### A search of crystals that contain tellurium by density

The question is which of 16 crystals that contain tellurium has a density of 5.90 g/cm³, within 0.20 g/cm³. I calculated the density for one candidate at a time, with PBEsol in Quantum ESPRESSO 7.5.

The candidates and their known mean atomic mass:

```
candidate     structure  mean atomic mass (u)
Hg5Te4Se          I-4m2                 159.2
Sc6RhTe2          P-62m                  69.8
GaAuTe2           P-3m1                 130.5
In2TeC              R3m                  92.3
Rb2Te      antifluorite                  99.5
MgZnTe2            P3m1                  86.2
Al2PbTe4           I422                 110.2
HgTe           wurtzite                 164.1
MnCdTeSe            R3m                  93.5
CdHg3Te4          P-43m                 153.1
CdPbTe2              Cm                 143.7
YAgTe2             P3m1                 113.0
KNaHgTe2          P-4m2                 103.6
Zn4TeS3              Cm                  60.7
Cd2TeS               Cm                  96.1
K3TeF             Pm-3m                  52.8
```

Among crystals that contain tellurium, a higher mean atomic mass mostly goes with a higher density. That is what earlier results show. It guided my choice here.

The search began with Hg5Te4Se. That gives 7.88 g/cm³. The result is above the target. I moved to a crystal with a lower mean atomic mass, YAgTe2 with 113.0 u. It comes out at 6.15 g/cm³. The linear estimate from the last two results points to a mean atomic mass near 106.3 u. The closest remaining candidate is KNaHgTe2, with 103.6 u. Its result is 4.73 g/cm³. A straight line through the last two points suggests a mean atomic mass of about 111.3 u. So I took Al2PbTe4, at 110.2 u, the closest remaining match. That gives 5.93 g/cm³. With 5.93 g/cm³, Al2PbTe4 is within the tolerance. The search ended after four runs.